Using GPAW 26.7.0 with r2SCAN, we calculate the formation energy of 14 crystals that contain hafnium one at a time until one comes within 0.030 eV/atom of -0.424 eV/atom. From earlier calculations, we have the following values of mean nearest-neighbour distance for the candidates.

```
candidate          mean nearest-neighbour distance (Å)
Hf2TiC3 (P-3m1)                                   2.26
HfWSi4 (Amm2)                                     2.58
HfTi2TaSi4 (Pmmm)                                 2.60
HfTi2W3N6 (P3m1)                                  2.17
HfAu2Sn (Heusler)                                 2.95
HfNbAlC (P-3m1)                                   2.39
Hf2Ti4CN (P-3m1)                                  2.35
ZrHfSiN3 (P3m1)                                   2.08
Hf2TiIrSi4 (Pm)                                   2.51
HfTaC2 (Cm)                                       2.26
HfH2 (I4/mmm)                                     2.04
Hf2AlC (P6_3/mmc)                                 2.45
HfMo2CN2 (P3m1)                                   2.17
HfTaNb2C4 (Cmmm)                                  2.24
```

Earlier results for crystals that contain hafnium show that those with a larger mean nearest-neighbour distance mostly have a higher formation energy, which helps guide the choice here.

Our first calculation, for HfNbAlC, yields -0.703 eV/atom.

Too low, so a larger mean nearest-neighbour distance is called for. The next choice is HfTi2TaSi4, at 2.60 Å, and it yields -0.418 eV/atom.

So this crystal is the one sought, found in two runs.